### Biaxial strain in the (001) plane needed for a given strain normal to the plane in Nb3Ir (Pm-3n)

Search over biaxial strain in the (001) plane for Nb3Ir (Pm-3n). Target strain normal to the plane: -0.866 % ± 0.200 %. Method PET-OMAD-S, program UPET. The available settings are -2.4, -1.2, +1.2 and +2.4 %, and no others can be run.

At +2.4 % the result is -1.665 %. Current result: too low. Because a crystal that is stretched in a plane usually gets thinner across it, -1.2 % is the setting to try next. The run gives 0.890 %.

The last two runs put the target at about +1.3 % on a straight line. The closest setting, +1.2 %, gives -0.851 %. This result is close enough to -0.866 %, and the search ends.

All runs described above are listed below in the order they were made.

| strain (%) | normal strain (%) |
|---|---|
| 2.4 | -1.665 |
| -1.2 | 0.890 |
| 1.2 | -0.851 |